A survey of crystals that contain hafnium for a target mean nearest-neighbour distance

Calculations with SevenNet, using SevenNet-0, are performed candidate by candidate in order to find which of 9 crystals that contain hafnium has a mean nearest-neighbour distance of 3.002 Å, within 0.030 Å.

Each candidate's mean atomic mass is known from the outset and appears in the table that follows.

```
candidate,structure,mean atomic mass (u)
Sr2HfTaO6,I4/m,63.07
Zr2HfN3,Immm,67.16
Hf6In5,P6_3/mmc,149.55
ZrHfO4,Pmmn,55.62
Sr2HfSnO6,I4/m,56.84
ZrHfSe4,P-4m2,97.60
NaLaHfSnO6,I-4,55.51
ZrHfSiO6,P2,43.75
HfTa2Nb2N5,I4mm,79.62
```

For crystals that contain hafnium, previous results indicate that the mean nearest-neighbour distance tends to be larger when the mean atomic mass is higher. This tendency informs which candidate is tried. Starting with ZrHfO4, one obtains a mean nearest-neighbour distance of 2.079 Å. The next candidate, ZrHfSe4, has a higher mean atomic mass, namely 97.60 u, since the last result was too low. Its value is 2.749 Å. Being too low, the result points towards a higher mean atomic mass. The choice falls on Hf6In5 (149.55 u), which gives 2.994 Å. This crystal therefore meets the requirement, and the search is complete.